### Finding the shear strain between [001] and [110] that gives Mg2Si (antifluorite) the wanted mean nearest-neighbour distance

We want to find the shear strain between [001] and [110] at which Mg2Si (antifluorite) has a mean nearest-neighbour distance of 2.709 Å, within 0.002 Å. The runs are done with PBEsol in VASP. Keep in mind that calculations are available only at 0, +1.5, +3 and +4.5 %, so the answer has to be one of these settings.

We start at 0 % and obtain 2.739 Å. Result of the first run, at an extreme setting: too high. Settings on one side are therefore excluded, and +3 % is run next. It gives 2.709 Å. That is close enough to the target of 2.709 Å, and the search ends after two runs.